For TaW2N3 (P-62m), the thickness of a film with (10-10) faces required for a mean nearest-neighbour distance of 2.1618 Å within 0.0040 Å is located by successive PET-OMat-S runs in UPET. Calculations are available only at the following settings: 4.3, 8.6, 12.9 and 17.3 Å.

The first run, at 8.6 Å, gives 2.1300 Å. The value falls short of the target, and the direction of change is not yet known. A run at 4.3 Å gives 2.0966 Å. Since the previous step increased the deviation, the next setting is 12.9 Å, on the other side, with 2.1592 Å. With this result inside the tolerance, the search concludes after three runs.